Using SevenNet with SevenNet-0, we change the pressure for Fe2CoNi3Pt2 (Pmmm) until its lattice parameter b lies within 0.0070 Å of 3.6099 Å. Calculations are limited to the settings 0, 4, 8 and 16 GPa.

We start at 0 GPa and obtain 3.7417 Å.

The current result is too high. Because pressure usually shortens the lattice parameters, the step goes to 8 GPa. It gives 3.6536 Å.

The change helped but was not enough. At 16 GPa, further along, the result is 3.6059 Å.

The result is close enough to 3.6099 Å, and the search ends here.

By interpolation, the setting for exactly 3.6099 Å is about 15.33 GPa.